### Finding the pressure that gives Si3Ge2SnC2 (Cm) a desired volume per atom

Calculations with WC in SIESTA are used to determine the pressure at which Si3Ge2SnC2 (Cm) reaches a volume per atom of 15.3 Å³, allowing a deviation of 0.1 Å³. Calculations are available only at 0, 1.5, 3 and 6 GPa, so the answer can be given only in terms of these settings.

The first setting tried is 0 GPa, which gives 16.3 Å³.
It is established that pressure lowers the volume per atom. As the value found up to this point is too high, the search continued at 1.5 GPa, where the calculation gave 16.0 Å³.
A linear estimate from the two latest runs gives about 5.0 GPa for the target, and the nearest available setting, 6 GPa, produces 15.4 Å³.
Since this agrees with the target of 15.3 Å³ within the tolerance, no further runs are needed.